The question was which of 8 crystals of two elements had a density of 7.46 g/cm³, within 0.30 g/cm³. We calculated the density one candidate at a time, with PBEsol+D3(BJ) in the unnamed code. The mean atomic mass of every candidate was already known and was listed as follows.

```
candidate	mean atomic mass (u)
TaN (rock salt)	97
FeO (rock salt)	36
Mn3Si (Fm-3m)	48
HgS (rock salt)	116
MoTe2 (P6_3/mmc)	117
MoS2 (R3m)	53
Al2O3 (P-3m1)	20
Al2O3 (P-6m2)	20
```

Among crystals of two elements, earlier results showed a higher mean atomic mass mostly going with a higher density, and that guided which candidate we picked.

The first candidate was MoTe2, and its density came out as 8.56 g/cm³. To bring the value down, the next pick had a lower mean atomic mass. It was TaN, whose mean atomic mass was 97 u, and the result was 15.78 g/cm³. Against the rule, TaN ended up further from the target, a reminder that mean atomic mass was not everything. We carried on. With the result above the target, we chose Al2O3 (P-3m1), which had a lower mean atomic mass at 20 u, and got 3.02 g/cm³. The linear estimate from the last two results gave a mean atomic mass of about 47 u for the target. Nearest among the rest was Mn3Si, at 48 u, with a result of 7.63 g/cm³. So this crystal was the one, and the search ended.